Among 8 crystals of space group I-4m2, I searched for a band gap of 0.6 eV within 0.1 eV, running G0W0@r2SCAN in VASP for one candidate at a time. All calculations use structures relaxed previously with r2SCAN. The mean atomic mass of each candidate is already known:

<table>
<tr><th>candidate</th><th>mean atomic mass (u)</th></tr>
<tr><td>In3As2P</td><td>88</td></tr>
<tr><td>In3AsP2</td><td>80</td></tr>
<tr><td>Al3As2P</td><td>44</td></tr>
<tr><td>In3SbP2</td><td>88</td></tr>
<tr><td>AlGa2Sb3</td><td>89</td></tr>
<tr><td>AlGa2P3</td><td>43</td></tr>
<tr><td>Ga3As2P</td><td>65</td></tr>
<tr><td>AlGa2As3</td><td>65</td></tr>
</table>

In crystals of space group I-4m2, the mean atomic mass and band gap have mostly moved in opposite directions in earlier results: a higher mean atomic mass, a smaller band gap. That is used to pick the next candidate.

1. Al3As2P first: 2.3 eV.
2. That is above target. Next is In3SbP2, with a higher mean atomic mass of 88 u. Result: 0.5 eV.

That is close enough to 0.6 eV to be within the tolerance, so this crystal is the one sought.